**Finding the share of K replaced by Li that gives KI (rock salt) a target Debye temperature**

Here I determine, with PBEsol calculations in Quantum ESPRESSO 7.5, the share of K replaced by Li at which KI (rock salt) has a Debye temperature of 172.41 K within 4.00 K. I could only run the calculations at 0, 25, 75 and 100 %.

The run at 0 % comes first and gives 132.25 K.

The first run uses the setting at one end of the range and gives a value that is too low. Only settings on one side remain, so 75 % comes next. It gives 173.30 K. This is within the tolerance, so I stopped after two runs.